Selection of a crystal with a required density from crystals of two elements

From a set of 13 crystals of two elements, a crystal with a density of 12.727 g/cm³ (tolerance 0.400 g/cm³) is sought. The calculations are carried out with LDA in SIESTA, for one candidate at a time.

The values of the mean atomic mass, known beforehand for all candidates, are given in the table below.

| candidate | mean atomic mass (u) |
|---|---|
| CuI (P3m1) | 95.22 |
| WO3 (ReO3 type) | 57.96 |
| LiIn (Fd-3m) | 60.88 |
| Ti2Fe (I4/mcm) | 50.53 |
| NbS (NiAs type) | 62.48 |
| Ta2C (CdI2 type) | 124.64 |
| W2Si (P-31m) | 131.92 |
| RuSe2 (CdI2 type) | 86.34 |
| ZnCl2 (Pnnm) | 45.43 |
| IrAs (NiAs type) | 133.57 |
| ZrSe (WC type) | 85.10 |
| SrAl2 (cubic Laves) | 47.19 |
| CdSe (wurtzite) | 95.69 |

Earlier results for crystals of two elements show that those with a higher mean atomic mass mostly have a higher density. This trend guides the choice of the next candidate. The initial calculation, for CuI, returns 6.381 g/cm³. With the value too low, IrAs is chosen next for its higher mean atomic mass of 133.57 u. The calculation returns 13.700 g/cm³. A straight line through the last two results puts the target at a mean atomic mass of about 128.47 u. Among the remaining candidates, W2Si comes nearest, with 131.92 u, and it gives 12.804 g/cm³. This is close enough to the target of 12.727 g/cm³, and the search concludes with this crystal after three runs.